## Finding the thickness of a film with (010) faces that gives Si7C (Cm) a target mean nearest-neighbour distance

At which thickness of a film with (010) faces does the mean nearest-neighbour distance of Si7C (Cm) reach 2.0416 Å, within 0.0030 Å? You answer this with PBEsol calculations in the unnamed code. For this task, you pick your runs from 3.6, 5.4, 7.3 and 9.1 Å and from nothing else.

You start at 5.4 Å and obtain 2.0860 Å. The value is above the target. A single run gives no direction, so you try 7.3 Å next and get 2.0936 Å. Wrong direction: the next run, at 3.6 Å, lies on the other side and gives 2.0401 Å. The value is within the tolerance, and the search ends after three runs.